To determine which of 12 crystals of space group P3m1 has a Young's modulus of 63 GPa (tolerance 7 GPa), successive MACE-MPA-0 calculations were performed in MACE, one candidate at a time.

Earlier calculations provide the volume per atom of each candidate. These are collected in the following table.

<table>
<tr><th>candidate</th><th>volume per atom (Å³)</th></tr>
<tr><td>LuInO3</td><td>12.78</td></tr>
<tr><td>Al3CoNiIr</td><td>12.62</td></tr>
<tr><td>NiRu2SiGe2</td><td>13.21</td></tr>
<tr><td>In6AsP5</td><td>27.17</td></tr>
<tr><td>Al3CoAg</td><td>15.48</td></tr>
<tr><td>HfTiRuN3</td><td>10.43</td></tr>
<tr><td>Mg2Cd4Se3S3</td><td>27.23</td></tr>
<tr><td>Ta3Nb3CN2</td><td>13.56</td></tr>
<tr><td>ScCuTe2</td><td>26.29</td></tr>
<tr><td>Hf2TiC2N</td><td>11.58</td></tr>
<tr><td>TaGaN2</td><td>12.53</td></tr>
<tr><td>CuPdSnBi</td><td>21.28</td></tr>
</table>

Among crystals of space group P3m1, earlier results show that a larger volume per atom generally goes with a lower Young's modulus. This trend guided the choice of candidates.

We began with Ta3Nb3CN2, for which the Young's modulus was calculated to be 214 GPa.

The result lies above the target. The next candidate, CuPdSnBi, has a larger volume per atom (21.28 Å³) and gave 58 GPa.

As the value lies within the tolerance, this is the crystal sought, found after two runs.